For LuH2 (fluorite), we search for the biaxial strain in the (001) plane that brings the maximum zone-centre phonon frequency without LO shift to 1188 cm⁻¹, within 1 cm⁻¹. Each run uses PBEsol in the unnamed plane-wave code. Only the settings 0, +0.75, +1.5 and +2.25 % are available for a run, and the search stays within them.

The search begins at 0 %, which gives 1207 cm⁻¹. The search starts at the end of the available range, but the value there is too high. As a result, every remaining candidate lies on one side, and +0.75 % comes next. It yields 1197 cm⁻¹. Drawing a straight line through the last two results, we expect the target at about +1.43 %. The closest setting we can use is +1.5 %, which yields 1188 cm⁻¹. This meets the target of 1188 cm⁻¹ within the tolerance, after three runs in total.